One at a time, candidates from 8 crystals of space group Amm2 that contain tungsten are calculated with LDA in SIESTA 5.4.2, until one shows a density of states near the Fermi level of 0.794 states/eV per atom within 0.020 states/eV per atom. The mean atomic mass of each candidate is already known and is listed below:

```
candidate  mean atomic mass (u)
VWO5                      44.97
In2W2PC                  106.72
IrRu5WMo                 122.17
Ti3Cu5IrW                 83.74
Co3Cu3W2                  91.89
TiWO5                     44.53
Co3Ni3W2                  90.07
Co3Ir3W2                 140.14
```

For crystals of space group Amm2 that contain tungsten, earlier results suggest that the density of states near the Fermi level is mostly higher where the mean atomic mass is higher. The choice of candidates follows this trend.

The calculation for TiWO5, the first candidate, gives 0.093 states/eV per atom.

That is too low, so a crystal with a higher mean atomic mass comes next: Co3Ir3W2, whose mean atomic mass is 140.14 u. It gives 0.785 states/eV per atom.

Since the value is within the tolerance, this crystal is the answer, and no further crystals need to be checked.